Searching among crystals that contain magnesium for a given minimum direct gap

Here we search 9 crystals that contain magnesium for a minimum direct gap of 4.275 eV, allowing 0.100 eV either way. Every calculation is a PBE run in VASP 6.6.1, made for one candidate before moving on. Earlier calculations have provided the mean nearest-neighbour distance for every candidate. These are collected in the following table.

| candidate | structure | mean nearest-neighbour distance (Å) |
|---|---|---|
| Mg3HgSe2S2 | Cm | 2.531 |
| MgZnPb6Se8 | P2/m | 2.976 |
| Mg2AsI | R3m | 2.631 |
| Mg2SnSe3 | Immm | 2.773 |
| Li6MgO4 | P6_3mc | 1.912 |
| Mg3CdO4 | P-4m2 | 2.025 |
| Mg2ZrTiO6 | Fm-3m | 2.116 |
| CsMgBr3 | P6_3/mmc | 2.939 |
| Mg4SiSnO8 | C2/m | 1.914 |

Among crystals that contain magnesium, a larger mean nearest-neighbour distance has mostly gone with a smaller minimum direct gap in earlier results, and this guides which candidate to try. Starting with MgZnPb6Se8, the calculation gives 0.301 eV. Since the value is too low, we choose Li6MgO4, with a smaller mean nearest-neighbour distance of 1.912 Å, and obtain 4.341 eV. With this result we have found the crystal sought, and the search ends.